**Locating a target density among crystals that contain titanium**

To find a crystal among 15 crystals that contain titanium whose density is 4.82 g/cm³, within 0.30 g/cm³, we run PBEsol calculations in Quantum ESPRESSO for one candidate at a time.

The candidates and their known mean atomic mass are these:

| candidate | structure | mean atomic mass (u) |
|---|---|---|
| TiTaAlRu | P4mm | 89.2 |
| Ti3TaC4 | Pm-3m | 46.6 |
| ZrTiSi4 | Amm2 | 41.9 |
| Mg2TiGeSe6 | R3 | 64.3 |
| TiGeO4 | I4_1/a | 30.7 |
| Sr2TiSnO6 | Pmm2 | 43.8 |
| Hf3TiZnAu | Cm | 140.9 |
| TiW4 | R-3m | 156.6 |
| TiMnSb | P6_3/mmc | 74.9 |
| TiIrAs | half-Heusler | 105.0 |
| HfTiCuRu | P4mm | 97.7 |
| Ti2SnO6 | C2 | 34.5 |
| TiNi2PtSi4 | Pm | 59.1 |
| TiCdSeO2 | P4/mmm | 54.2 |
| TiTaCo2Si2 | Pmn2_1 | 67.1 |

In earlier results for crystals that contain titanium, the mean atomic mass and the density mostly rise together, those with a higher mean atomic mass having a higher density. We follow this trend in choosing.

Starting with Ti2SnO6, we obtain 3.11 g/cm³. This is too low, so we turn to a crystal with a higher mean atomic mass: TiCdSeO2, with 54.2 u. It gives 5.85 g/cm³. The last two results, taken along a straight line, point to a mean atomic mass of about 46.8 u. Among those left, Ti3TaC4 with 46.6 u is nearest, and it gives 7.59 g/cm³. Contrary to the rule of thumb, Ti3TaC4 takes us further from the target. The mean atomic mass alone does not decide the outcome. Being above the target, this points to a lower mean atomic mass, so we try ZrTiSi4 at 41.9 u. It yields 4.60 g/cm³. This crystal is the one we were looking for, found after four runs.